## Setting the uniaxial stress of AlGa2P3 (P3m1) by strain along [1-100] under uniaxial stress

At what strain along [1-100] under uniaxial stress does the uniaxial stress of AlGa2P3 (P3m1) reach 3.1 GPa, within 0.3 GPa? We answer this with PBEsol calculations in ABINIT. We can carry out calculations at -2.4, -1.2, +1.2 and +2.4 %, and at no other settings.

We started at −1.2 %, which gives −1.6 GPa.

The value so far is too low. Since more stretching needs more tensile stress, the next run uses +2.4 %, which gives 3.1 GPa.

That meets the tolerance, and the search finishes after two runs.